**Screening crystals of space group C2/m that contain tellurium for their mean nearest-neighbour distance**

Using MACE-MPA-0 in MACE, we calculate the mean nearest-neighbour distance of 12 crystals of space group C2/m that contain tellurium one by one until a value of 2.87 Å, within 0.02 Å, is found.

The table below gives the mean atomic mass of each candidate, which is known beforehand.

```
candidate   mean atomic mass (u)
Pb5Te3Se2                  157.7
FeCo2Te4                    97.7
ZnPb4Te5                   153.2
MnZnTe2                     93.9
CdPbTe2                    143.7
Ge7TeSe6                    79.3
GaBiTe3                    132.3
Sn4TeSeS2                   93.2
TiSn3Te4S4                  86.9
Pt3Te2Se4                  128.5
V2TeSe                      77.1
Cr3Te4                      95.2
```

For crystals of space group C2/m that contain tellurium, earlier results indicate that the mean nearest-neighbour distance is mostly larger where the mean atomic mass is higher. The choice of candidates follows this trend.

1. For FeCo2Te4, the first candidate, the calculation yields 2.58 Å.
2. This is too low, so the next candidate should have a higher mean atomic mass. We take GaBiTe3, with a mean atomic mass of 132.3 u, and obtain 2.87 Å.

With this value inside the tolerance, the search is complete after two runs, and this crystal is the one sought.